Matching the formation energy to a target across crystals that contain titanium

Among 12 crystals that contain titanium, which reaches a formation energy of -0.4428 eV/atom to within 0.0900 eV/atom? GPAW 26.7.0 calculations with LDA, one candidate at a time, will tell.

Table: volume per atom of each candidate, from earlier calculations.

```
candidate    structure  volume per atom (Å³)
TiGe       zinc blende                 23.04
TiW2N3           P-6m2                  9.64
TiAgPt2          P-6m2                 15.04
TiMoN2           P-6m2                  9.30
ZrTiPb2O6         Amm2                 12.99
TiNbSi4           Amm2                 14.02
TiGe         NiAs type                 16.85
TiAlBi2O6         I4/m                 11.08
TiPd3       Cu3Au type                 14.08
HfTiN2           P-6m2                 10.17
Hf2TiWO8          Cmmm                 11.40
HfTiSi2           Pmmm                 15.23
```

Earlier results for crystals that contain titanium show that those with a larger volume per atom mostly have a higher formation energy. This guides the choice of candidates.

TiMoN2 comes first and gives -1.3647 eV/atom. Too low, so next comes a crystal with a larger volume per atom: ZrTiPb2O6, at 12.99 Å³. It gives -2.7045 eV/atom. Against the rule of thumb, the value for ZrTiPb2O6 is further from the target. The volume per atom is clearly not the whole story. Since that is too low, TiGe (zinc blende), with a larger volume per atom of 23.04 Å³, is next. Result: 0.4825 eV/atom. The result is above the target. We move to a smaller volume per atom and take TiGe (NiAs type) (16.85 Å³), which gives -0.4771 eV/atom. This is the crystal that was looked for. Total: four runs.